The task is to find, among 13 crystals that contain aluminium, a crystal whose formation energy is -0.7350 eV/atom within 0.1000 eV/atom. The calculations use MACE-MPA-0 in MACE. They are done one candidate at a time.

Previous calculations already give one property for each candidate. That property is the mean nearest-neighbour distance. The table shows it.

```
candidate         mean nearest-neighbour distance (Å)
TiAlRh2 (P4/mmm)                                2.642
AlPO4 (C222_1)                                  1.573
YSc2AlO6 (P-6m2)                                2.034
GaAlSb2 (Pmn2_1)                                2.681
Al6Co5Pd (C2/m)                                 2.466
AlNiCuAg (P4mm)                                 2.536
AlGa2InP4 (P3m1)                                2.410
CrAlCoSb (P2_1)                                 2.522
ZrTaAl4 (Imma)                                  2.777
Al2Cu2SeS3 (C2)                                 2.311
AlNi2Si (P4/mmm)                                2.464
Ti2Al5Ni (P2)                                   2.689
Al8CoCu3 (C2)                                   2.482
```

Earlier results for crystals that contain aluminium show a trend. Those with a larger mean nearest-neighbour distance mostly have a higher formation energy. We use this to guide the choice.

1. We start with ZrTaAl4. The result is -0.3691 eV/atom.
2. We are above the target. We pick a crystal with a smaller mean nearest-neighbour distance. That is GaAlSb2, with 2.681 Å, and it gives -0.1680 eV/atom.
3. GaAlSb2 did not behave as the rule of thumb predicts. Its result is further from the target. The mean nearest-neighbour distance is only part of the picture. We are above the target. We pick a crystal with a smaller mean nearest-neighbour distance. That is CrAlCoSb, with 2.522 Å, and it gives 0.0296 eV/atom.
4. This goes against the rule of thumb: CrAlCoSb lies further from the target. The mean nearest-neighbour distance alone does not decide the outcome. We go on. We are above the target. We pick a crystal with a smaller mean nearest-neighbour distance. That is Al2Cu2SeS3, with 2.311 Å, and it gives -0.7679 eV/atom.

The target was -0.7350 eV/atom. This crystal meets it, so the search stops here.